For GaInAg2S4 (I-4), the aim is a minimum direct gap of 0.75 eV, within 0.01 eV. The pressure is varied, and each setting is calculated with PBE in VASP. Runs can be carried out at 0, 1, 2 and 4 GPa, and at no other setting.

A first run at 0 GPa gives 0.62 eV.

The opening run, at an outermost setting, returned a value below the target. All remaining candidates lie on one side of it. The search continues with 2 GPa, which gives 0.69 eV.

Fitting a straight line through the last two runs suggests about 3.7 GPa. At 4 GPa, the nearest available setting, the value is 0.75 eV.

This lies within the tolerance of the target, and the search ends.